### Screening crystals that contain zinc by c-axis product of resistivity and mean free path

The goal here is to find, among 11 crystals that contain zinc, a crystal with a c-axis product of resistivity and mean free path of 7.3 ×10⁻¹⁶ Ω m², within 0.3 ×10⁻¹⁶ Ω m². Each candidate is calculated separately with PBEsol in the unnamed plane-wave code. Earlier calculations give the Fermi velocity for every candidate, as shown in the following table.

| candidate | mean Fermi velocity (×10⁵ m/s) |
|---|---|
| Zn2CuAg (P4/mmm) | 12.11 |
| BaZn2Ni (R3m) | 4.57 |
| Zn2CuPd (P4/mmm) | 8.65 |
| ZnPt (WC type) | 7.12 |
| Zn3Pt (P-6m2) | 7.54 |
| Sc2ZnGa (P4/mmm) | 3.42 |
| MgZn2Cu (P4/mmm) | 10.95 |
| ZnPd (P4/mmm) | 10.89 |
| ZnPt (P4/mmm) | 11.41 |
| LaZnAl (P-6m2) | 3.12 |
| Zn3Ni (P4/mmm) | 6.60 |

The choice of candidate is guided by earlier results for crystals that contain zinc, in which a higher Fermi velocity mostly came with a smaller c-axis product of resistivity and mean free path. For Sc2ZnGa, the first candidate, the calculated c-axis product of resistivity and mean free path is 14.7 ×10⁻¹⁶ Ω m². Too high. The next choice is ZnPd, with a higher Fermi velocity of 10.89 ×10⁵ m/s, and it yields 7.2 ×10⁻¹⁶ Ω m². With a result this close to 7.3 ×10⁻¹⁶ Ω m², this crystal is the answer, found after two runs.